Question: at which pressure does the volume per atom of Si4Ge4SnC (R3m) reach 20.84 Å³, within 0.05 Å³? Calculations with GFN1-xTB in tblite 0.8.0 are used to answer it. Only the following settings can be checked: 0, 1, 2 and 4 GPa.

The first run, at 4 GPa, gives 20.14 Å³. At this stage the value is too low. Given that pressure lowers the volume per atom, 1 GPa is the setting to try. It returns 20.81 Å³. The result meets the target (20.84 Å³) within tolerance. Search complete.